Searching among crystals that contain mercury for a target density

Which of 12 crystals that contain mercury has a density of 6.95 g/cm³, within 0.07 g/cm³, is settled here by calculating the candidates one after another with PET-MAD-S 1.6 in UPET 0.3.1. The following table gives the known mean atomic mass of every candidate.

| candidate | mean atomic mass (u) |
|---|---|
| MgZnCd6Hg2Te10 (Pm) | 122.1 |
| Cd2Hg5S7 (R3m) | 103.7 |
| Cd5HgTe6 (Cm) | 127.4 |
| Hg2TeS (R3m) | 140.2 |
| Hg2Ge (antifluorite) | 157.9 |
| HgPdP4 (Pc) | 71.8 |
| Zn4HgTe5 (R3m) | 110.0 |
| Hg4Pb2Te3S3 (P3m1) | 141.3 |
| Zn4HgSe2S3 (Cm) | 71.6 |
| CdHgPb3Se5 (Imm2) | 132.9 |
| NaHgH3 (cubic perovskite) | 45.3 |
| MgHg4Te3Se2 (I-4m2) | 136.7 |

As earlier results for crystals that contain mercury show, those with a higher mean atomic mass tend to have a higher density, which serves as a guide in choosing candidates.

The first candidate is Hg2Ge, with a density of 10.55 g/cm³. With the value too high, Zn4HgSe2S3 follows, having a lower mean atomic mass of 71.6 u. It gives 5.40 g/cm³. Linear estimation from the last two results gives a mean atomic mass of about 97.6 u. Of the remaining crystals, Cd2Hg5S7, at 103.7 u, lies nearest, and it yields 6.64 g/cm³. According to a linear estimate from the last two results, the target lies at a mean atomic mass of about 111.7 u. Among those left, Zn4HgTe5 is nearest (110.0 u) and gives 6.12 g/cm³. The result for Zn4HgTe5 moved away from the target, against the rule of thumb, so mean atomic mass is not all that counts. The search continues. To bring the value up, the next candidate is CdHgPb3Se5, whose mean atomic mass is higher at 132.9 u. The result is 6.25 g/cm³. Next comes Hg4Pb2Te3S3, chosen for its higher mean atomic mass of 141.3 u because the last result was too low, and it yields 6.91 g/cm³. The tolerance is satisfied, which identifies this crystal as the one the search was looking for.